This section follows a search for the thickness of a film with (100) faces that gives SrS3 (Aea2) a mean nearest-neighbour distance of 2.2970 Å, within 0.0003 Å, the mean nearest-neighbour distance being calculated with HSE06 in the unnamed code. Only the settings 6.7, 10.1, 13.5 and 16.9 Å are open to calculation, which means that the value in question has to be located within this fixed set.

A first calculation at 16.9 Å yields 2.2975 Å. The search began at an end of the available settings, where the result proved too high. With every remaining option on the opposite side, the natural next step was 13.5 Å, and it produced 2.2968 Å. This meets the target 2.2970 Å within the tolerance, which concludes the search after two runs.